Selecting a crystal with a target electronic permittivity from crystals that contain titanium

Which of 9 crystals that contain titanium reaches an electronic permittivity of 5.282, within 0.040? To answer this, the electronic permittivity is calculated with r2SCAN in the unnamed code, one candidate after another.

The minimum direct gap of each candidate, known from earlier calculations, is listed in the following table.

| candidate | structure | minimum direct gap (eV) |
|---|---|---|
| BaTiO3 | P4mm | 2.701 |
| TiO2 | I4_1/amd | 2.865 |
| BaTiO3 | Amm2 | 3.095 |
| Ba2ZrTiO6 | Fm-3m | 2.809 |
| BaTiO3 | R3m | 3.256 |
| SrTiO3 | I4/mcm | 2.311 |
| ThZrTiO6 | Cm | 3.798 |
| SrTiO3 | cubic perovskite | 2.628 |
| TiO2 | rutile | 2.220 |

Previous results for crystals that contain titanium suggest an opposing trend: where the minimum direct gap is larger, the electronic permittivity is mostly lower, and the search draws on this.

Starting with SrTiO3 (I4/mcm), the calculation gives an electronic permittivity of 5.648. Because the value exceeds the target, SrTiO3 (cubic perovskite) is tried next, since its minimum direct gap of 2.628 eV is larger. It returns 5.637. Since this is too high, a crystal with a larger minimum direct gap is taken next: TiO2 (I4_1/amd), with a minimum direct gap of 2.865 eV, which gives 6.014. This result for TiO2 (I4_1/amd) departs from the expected trend and moves away from the target, a sign that other factors besides the minimum direct gap play a part. The search is therefore continued. With the value too high, the next choice is BaTiO3 (R3m), which has a larger minimum direct gap of 3.256 eV and gives 5.246. This crystal is therefore the one that was sought, and the search ends here.